I am searching for the pressure that brings the lattice parameter b of ZrHf2SiO8 (Cm) to 3.2031 Å, within 0.0009 Å. Each run is a PBE calculation in SIESTA. Runs are possible at 0, 2.5, 5, 7.5 and 10 GPa and at no other setting.

First setting tried: 0 GPa. Result: 3.2288 Å. So far the result is too high. I know that pressure usually shortens the lattice parameters, so the next setting to try was 2.5 GPa. It gave 3.2196 Å.

Drawing a straight line through the last two points puts the target near 7.0 GPa. At 7.5 GPa, the nearest available, the result is 3.2054 Å. Still short of the target after a step the right way. I tried 10 GPa, further on: 3.2031 Å. This is within tolerance, so the search ends after four runs.

Here are all the runs described above, in the order I made them.

\begin{tabular}{lr}
\hline
pressure (GPa) & b (Å) \\
\hline
0 & 3.2288 \\
2.5 & 3.2196 \\
7.5 & 3.2054 \\
10 & 3.2031 \\
\hline
\end{tabular}